So here's the problem: of 8 crystals of the NiAs type, which one has a maximum atomic spin moment of 2.7 μB, to within 0.2 μB? We'll compute the maximum atomic spin moment one candidate at a time, with r2SCAN in VASP 6.6.1. One thing to keep in mind: the structures were relaxed beforehand with a different method, PBEsol.

The table below lists the density of states near the Fermi level for every candidate, taken from earlier calculations.

| candidate | DOS within 0.2 eV of the Fermi level (states/eV per atom) |
|---|---|
| MnAs | 0.460 |
| CrSb | 0.398 |
| GdN | 0.026 |
| MnBi | 0.389 |
| MnN | 0.516 |
| MnP | 0.536 |
| GdAs | 0.094 |
| CrTe | 0.412 |

Among crystals of the NiAs type, a higher density of states near the Fermi level has mostly gone with a smaller maximum atomic spin moment in earlier results, so we can use the density of states near the Fermi level as a guide.

The first candidate is GdN, which gives 6.8 μB.

The result is above the target, so we pick a crystal with a higher density of states near the Fermi level, namely MnN at 0.516 states/eV per atom, and get 2.6 μB.

That is within the tolerance, so this crystal is the one we were looking for, found after two runs.